# Finding the pressure at which RbLuAsI (R3m) reaches a target lattice parameter c

Exercise: at which pressure does the lattice parameter c of RbLuAsI (R3m) reach 24.1237 Å, within 0.0500 Å? Calculations with PBEsol in the unnamed plane-wave code answer this. The available settings are limited to 0, 1, 2 and 4 GPa.

The first run, at 0 GPa, gives 25.0622 Å. With the value too high and given that pressure usually shortens the lattice parameters, the search moves to 1 GPa. Result: 24.7515 Å.

Still short of the target in the right direction, we move further to 2 GPa. It yields 24.4975 Å. The last two runs, joined by a straight line, meet the target at about 3.5 GPa. At 4 GPa, the nearest setting, the result is 24.1032 Å. This lies within the tolerance, so the search ends after four runs.